We searched 14 crystals that contain sulfur for one with an effective electron mass of 0.33 mₑ (within 0.04 mₑ). Candidates were calculated one after another with PBE+D3(BJ) in VASP 6.6.1.

The table below lists the minimum direct gap of each candidate, taken from earlier calculations.

| candidate | minimum direct gap (eV) |
|---|---|
| ScInCS (P3m1) | 1.11 |
| Hf4TiS10 (C2/m) | 0.49 |
| WMo3Te2Se3S3 (Pm) | 0.79 |
| Sb2Te2S (R3m) | 0.44 |
| HfSeS (P2_1/m) | 0.74 |
| Sn5Se9S (P3m1) | 0.76 |
| Mg2SiSe6S (R3) | 0.91 |
| Cu2WSe2S2 (Cmm2) | 1.50 |
| PtSn2Se5S (Cm) | 0.81 |
| CuBiSCl2 (Cmcm) | 0.68 |
| K4PbCS (R3m) | 1.01 |
| Ga4Te2SeS (Cm) | 0.54 |
| Zr5SeS9 (P3m1) | 0.99 |
| Zr2HfSnS8 (Cm) | 0.81 |

For crystals that contain sulfur, earlier results indicated that the effective electron mass is mostly larger where the minimum direct gap is larger. The choice was guided by this. The first candidate was WMo3Te2Se3S3, and its effective electron mass came out as 0.49 mₑ. The value was above the target. We moved to a smaller minimum direct gap and took HfSeS (0.74 eV), which gave 0.65 mₑ. The result for HfSeS moved away from the target, against the rule of thumb, so the minimum direct gap was not all that counted. The search went on. Since the result was too high, we chose Ga4Te2SeS, with a smaller minimum direct gap (0.54 eV). Its result was 0.31 mₑ. This was the crystal we were looking for, so the search ended after three runs.